At what share of As replaced by Sb is the volume per atom of Al4As3P (I-42m) equal to 24.0 Å³, within 0.2 Å³? We answer with MACE-MPA-0 runs in MACE. The available settings are limited to 0, 33.3, 66.7 and 100 %.

At 0 %, the first run gives 22.7 Å³.
The first run, at an end of the range, falls short, so the remaining candidates all lie on one side of it. The next, 66.7 %, yields 25.4 Å³.
The last two runs, joined by a straight line, meet the target at about 32 %. At 33.3 %, the nearest setting, the result is 23.9 Å³.
Close enough to 24.0 Å³, within the tolerance. Done.